# Choosing among crystals of space group R-3m by their effective hole masses

Which of 10 crystals of space group R-3m has an effective hole mass of 2.4 mₑ, within 0.1 mₑ? The effective hole mass is calculated with PBEsol in VASP 6.6.1, one candidate at a time.

From earlier calculations we know the band gap of each candidate. These values are collected below.

| candidate | band gap (eV) |
|---|---|
| Rb2LiInCl6 | 3.3 |
| Ca2PBr | 1.4 |
| KGdTe2 | 0.7 |
| B6Sb | 2.0 |
| ScAlIn2N4 | 1.7 |
| TiSn3S8 | 0.4 |
| GeC | 0.4 |
| B | 1.3 |
| GaP | 0.7 |
| Ra2SrP2O8 | 5.2 |

For crystals of space group R-3m, earlier results show that band gap and effective hole mass mostly rise together: a larger band gap usually means a larger effective hole mass. The choice follows from this.

The search starts with B, which gives 0.3 mₑ.

Too low. A larger band gap should help, so the next candidate is Ra2SrP2O8, with a band gap of 5.2 eV. It gives 2.4 mₑ.

The search is therefore complete after two runs, and this crystal is the answer.